### Share of Si replaced by Ge as a control on the volume per atom of Si (I4/mmm)

We ask at which share of Si replaced by Ge the volume per atom of Si (I4/mmm) reaches 21.95 Å³, within 0.10 Å³, and answer this with Tersoff calculations in LAMMPS. Calculations are available only at the following settings: 0, 25, 62.5, 87.5 and 100 %.

Starting at 87.5 %, the result is 23.77 Å³. This is too high, and a single run does not show which way to go, so a second run is made at 25 %. It gives 21.93 Å³. With the result now inside the tolerance, the search ends. It required two runs in all.